Among 11 crystals that contain tellurium, which one has a band gap of 2.95 eV, within 0.10 eV? I find out with PBE0@PBE calculations in GPAW, one crystal at a time. For the structures themselves I relied on a prior relaxation with PBEsol.

I list the known mean atomic mass for each candidate here.

| candidate | structure | mean atomic mass (u) |
|---|---|---|
| ZnTeO4 | F-43m | 43 |
| RbInTe2 | I4/mcm | 114 |
| Pb3Te2S | I4/mmm | 151 |
| KInTe2 | I4/mcm | 102 |
| Na2Sb2TeSe3 | Pm | 82 |
| NaSbTe2 | R-3m | 100 |
| MgZnHgTe3 | Imm2 | 112 |
| Cd6TeSe3S2 | C2 | 92 |
| Ca4Te3Se | Pm-3m | 78 |
| TeO2 | P4_12_12 | 53 |
| CaTe | rock salt | 84 |

For crystals that contain tellurium, a higher mean atomic mass has mostly gone with a smaller band gap in earlier results, and this guides my choice.

I start with KInTe2. The calculation gives 2.32 eV. Too low. The next candidate should have a lower mean atomic mass, so I pick CaTe (84 u), which gives 2.99 eV. That fits 2.95 eV within the tolerance, and the search ends after two runs.